Search for a prescribed effective electron mass among crystals of four elements

Which of 11 crystals of four elements has an effective electron mass of 0.18 mₑ, within 0.03 mₑ? We calculate the effective electron mass one candidate at a time with PBE in VASP. From earlier calculations, the candidates have the following band gaps:

```
candidate    structure  band gap (eV)
TiGeSn2O8         Cmm2          1.669
In2SiGeO7           Pm          1.644
ScAl2In2N5        C2/m          1.767
CsSrI2Cl        P4/mmm          3.857
Mg3Cd2TeS4         R3m          0.362
MgZn3Cd3O7          Cm          0.336
Hf2TiPb3O9      P4/mmm          1.739
Y2ZrHgO6        P2_1/c          2.396
Mg2Zn3Te4S          Cm          1.490
MgZnGeO4    I2_12_12_1          2.487
Mg2TaAlO6        Fm-3m          1.561
```

Earlier results for crystals of four elements show that a larger band gap mostly goes with a larger effective electron mass, which guides the choice.

First, MgZn3Cd3O7 is calculated: 0.09 mₑ. The result falls short of the target. Next is Mg3Cd2TeS4, with a larger band gap of 0.362 eV, which yields 0.17 mₑ. With this result, the crystal matching 0.18 mₑ is found.